The search described here concerns the pressure at which the volume per atom of ZrMoSiGe (Pmmm) attains 16.0 Å³, allowing a deviation of 0.1 Å³. It relies on calculations with r2SCAN, run in VASP. Calculations can be performed only at the following settings: 0, 3, 6 and 12 GPa.

A first calculation is carried out at 0 GPa and returns 16.6 Å³.

It is known that pressure lowers the volume per atom. As the value at this stage is too high, the search proceeds to 6 GPa, which gives 16.0 Å³. The result is therefore close enough to the target of 16.0 Å³, and the search ends after two runs.